To find where the band gap of KLaHfTiO6 (F-43m) comes to 2.887 eV, within 0.005 eV, we vary the pressure and calculate each setting with r2SCAN in VASP 6.6.1. Only the settings 0, 2, 4, 6 and 8 GPa are available for calculation.

At 0 GPa, the calculation returns 2.859 eV.

The search starts at an extreme setting, and the value there is too low. That leaves only one direction to go. Setting 4 GPa comes next and yields 2.915 eV.

A linear estimate from the last two results points to about 2.0 GPa. We run the closest setting, 2 GPa, and get 2.888 eV.

The value falls inside the tolerance around the target, which ends the search after three runs.